Finding the biaxial strain in the (001) plane at which the strain normal to the plane of HfSnTe2S2 (Imma) is 1.0 %, within 0.2 %, took several rev-vdW-DF2 calculations in CP2K, which I describe below. I should add that I can only run the calculations at -2.4, -1.2, +1.2 and +2.4 % and at nothing in between.

I started at −2.4 % and got 2.2 %. The value so far was too high, and since a crystal that is stretched in a plane usually gets thinner across it, the next setting had to lie on the side that corrects this. I chose −1.2 %, which gave 1.1 %. Since this lies within the tolerance, the search was complete after two runs.